Finding the biaxial strain in the (0001) plane that gives NaN3 (R-3m) a chosen density

Calculations with r2SCAN+rVV10 in VASP 6.6.1 are used to find the biaxial strain in the (0001) plane at which the density of NaN3 (R-3m) comes to 1.898 g/cm³, within 0.005 g/cm³. For this question the available settings are -1.6, -0.8, 0, +0.8 and +1.6 %. No other values can be computed.

The first run, at 0 %, gives 1.945 g/cm³. It is known that stretching a crystal usually lowers its density. As the value obtained so far is too high, the search moves to +0.8 %, and the result there is 1.921 g/cm³. Following a straight line through the last two runs, the target lies near +1.57 %. The next run uses +1.6 %, the nearest setting, and gives 1.897 g/cm³. This is close enough to the target to fall within the tolerance, and the search finishes with three runs.